At which strain along [001] under uniaxial stress does the minimum direct gap of LiC (Immm) come to 3.63 eV, within 0.01 eV? This is determined here with PBE calculations carried out in GPAW. Only the settings -1.5, 0, +1.5 and +3 % are available for the runs.

The first calculation, at +1.5 %, gives 3.52 eV.

This is too low, and a single run does not show which way the setting should move, so a second run is made at 0 %. It gives 3.57 eV.

Drawing a straight line through the last two runs places the target near -1.8 %. The closest setting that can be used is -1.5 %, and there the result is 3.62 eV.

This result lies close enough to the target, so no further runs are needed.

The table below lists all of the runs described above, in the order in which they were carried out.

```
strain (%)  minimum direct gap (eV)
1.5                            3.52
0                              3.57
-1.5                           3.62
```